# Finding the share of Zr replaced by Sn that brings Zr2Si2SO7 (Cm) to a chosen volume per atom

This search asks which share of Zr replaced by Sn gives Zr2Si2SO7 (Cm) a volume per atom of 12.661 Å³, to within 0.020 Å³. Each step is an r2SCAN calculation in VASP. We can compute the crystal only at 0, 25, 50, 75 and 100 %.

We start at 25 % and obtain 12.523 Å³. We are below the target but cannot yet tell which way to move, so the next run uses 0 % and returns 12.359 Å³. Drawing a straight line through the two latest points puts the target near 46 %. At 50 %, the nearest setting we can use, the value is 12.664 Å³. The value falls inside the tolerance around the target, which ends the search after three runs.